The aim of this series of runs is to find the biaxial strain in its plane at which the ionisation energy of Bi2Sb4Te3Se6 (single layer) reaches 5.63 eV, within 0.01 eV. Each run is a PBE+D3(BJ) calculation in CP2K 2026.2. Structural relaxation was done in a separate, earlier step with PBE, and the values here were computed on the resulting structures. Because runs are possible only at -2.4, -1.2, 0, +1.2 and +2.4 %, any setting outside this list lies beyond what the data set can address.

The search begins at 0 %, where the result is 5.57 eV.
The result is too low, but one run cannot show which way the setting should change, so the next calculation is done at +1.2 %. It gives 5.63 eV.
As this lies within the tolerance of the target, the search ended at this point.